**Candidates among crystals of space group P-6m2 that contain oxygen for a set volume per atom**

The search covers 13 crystals of space group P-6m2 that contain oxygen. The goal is a volume per atom within 0.60 Å³ of 16.40 Å³, computed with PBE in the unnamed code for one candidate after another. Known values of mean atomic mass for all candidates:

\begin{tabular}{lr}
\hline
candidate & mean atomic mass (u) \\
\hline
MgSi4O8 & 20.36 \\
GaGeO4 & 34.39 \\
Ti4NO3 & 31.68 \\
NaAl5O2 & 23.74 \\
KCdCO3F & 32.93 \\
La2O & 97.94 \\
LaHfO & 111.13 \\
ZnO4 & 25.88 \\
YZr2O2 & 60.67 \\
Zn2SnO & 66.37 \\
CdO5 & 32.07 \\
Mg3NbO2 & 32.97 \\
ZnBe2O3 & 21.90 \\
\hline
\end{tabular}

In earlier results on crystals of space group P-6m2 that contain oxygen, the volume per atom was mostly larger for those with a higher mean atomic mass. This trend guides the choice.

The first candidate is LaHfO, with a volume per atom of 21.78 Å³. To bring the value down, the next choice has a lower mean atomic mass: La2O, with 97.94 u, giving 27.49 Å³. La2O goes against the rule of thumb, since its result lies further from the target. The mean atomic mass alone does not decide the outcome. To bring the value down, the next choice has a lower mean atomic mass: YZr2O2, with 60.67 u, giving 31.14 Å³. Contrary to what its mean atomic mass suggests, the value for YZr2O2 moved away from the target. Factors other than the mean atomic mass matter, and the search goes on. Since the value exceeds the target, we pick MgSi4O8, with a lower mean atomic mass of 20.36 u. Its result is 16.21 Å³. This crystal is the one that was looked for, so the search ends after four runs.